At which share of Pt replaced by Cu does the density of Cd2Pt (antifluorite) reach 8.5 g/cm³, within 0.1 g/cm³? This is answered with HISS calculations in the unnamed code. The calculations are limited to 0, 25, 50, 75 and 100 %, and no other settings are possible.

We start at 25 % and obtain 9.9 g/cm³. The value is above the target. With a single point the direction is not yet known, so we try 0 % next and get 10.7 g/cm³. A straight line through the last two runs reaches the target at about 69 %. The nearest available setting is 75 %, which gives 8.5 g/cm³. The result falls within the tolerance. No further runs are needed.